The task is to find which of 13 crystals of space group P2_1/c has a density of 5.14 g/cm³, to within 0.40 g/cm³. The density is calculated for one candidate at a time with r2SCAN in VASP 6.6.1. Known values of mean atomic mass for the candidates are as follows.

| candidate | mean atomic mass (u) |
|---|---|
| InAgBr4 | 90.4 |
| K6Si2O7 | 26.9 |
| CdP2 | 58.1 |
| YScAl2O6 | 28.4 |
| HfGeO4 | 52.5 |
| Ba2Sb2O5 | 66.5 |
| IrBi2 | 203.4 |
| Pt2SiGe | 122.7 |
| LuScAl2Se6 | 74.8 |
| Ca2TaBiO6 | 56.6 |
| Li2CuF4 | 21.9 |
| MgAs2P2 | 47.2 |
| HfSiO4 | 45.1 |

Earlier results for crystals of space group P2_1/c show that those with a higher mean atomic mass mostly have a higher density. This guides the choice of candidates.

The first candidate is IrBi2, with a density of 13.45 g/cm³. The value exceeds the target. We therefore moved to InAgBr4, whose mean atomic mass is lower at 90.4 u, and obtained 5.10 g/cm³. That identifies the crystal sought. The search is complete after two runs.